To establish the isotropic strain at which the shortest interatomic distance of PtS2 (CdI2 type) equaled 2.363 Å to within 0.003 Å, a series of PBE+D3(BJ) calculations was run in the unnamed plane-wave code. Only the settings -3, -2, 0, +1.5 and +2 % were available for the calculations.

The starting point was -2 %, with a result of 2.374 Å.

It is known that stretching the lattice lengthens the bonds. As the current value was too high, -3 % was tried next and yielded 2.364 Å.

The target of 2.363 Å was thus met within the tolerance, and no further runs were made.